# MgCu2O3 (Pmmn): finding the thickness of a film with (010) faces that gives the wanted mean nearest-neighbour distance

The task: find the thickness of a film with (010) faces at which MgCu2O3 (Pmmn) has a mean nearest-neighbour distance of 2.0243 Å, within 0.0040 Å. We use PET-OMat-S in UPET for each run. Keep the available settings in mind. They are 4.7, 9.3, 14 and 18.7 Å, and nothing in between.

At 18.7 Å, the first run gives 1.9537 Å. The first run sat at one end of the settings, and the value was too low. There is nowhere to go but the other way. So the next run uses 9.3 Å, which gives 1.9632 Å. The last step helped but did not reach the target. We go further, to 4.7 Å. It gives 2.0246 Å. That is within the tolerance, so the search stops here.